### The density of states near the Fermi level across crystals that contain silicon and the search for a target value

Using PBEsol+D3(BJ) in GPAW, we calculate the density of states near the Fermi level of 9 crystals that contain silicon one by one until one reaches 1.090 states/eV per atom within 0.007 states/eV per atom.

For every candidate, we know the mean atomic mass in advance, as the table shows.

```
candidate	mean atomic mass (u)
SiC (rock salt)	20
CaSi2 (I4_1/amd)	32
ZnSiN2 (P-6m2)	30
NaAlSi (P4/nmm)	26
CaSi2 (R-3m)	32
SiC (NiAs type)	20
CeCu2Si2 (I4/mmm)	65
AlInSi (half-Heusler)	57
SrAl2GaSi (P-3m1)	48
```

The choice follows a trend in earlier results for crystals that contain silicon: a higher mean atomic mass usually comes with a higher density of states near the Fermi level.

Our first calculation, on AlInSi, returns 0.251 states/eV per atom.

Too low. The next candidate, CeCu2Si2, has a higher mean atomic mass (65 u) and yields 1.092 states/eV per atom.

With this result the search finds its crystal and stops after two runs.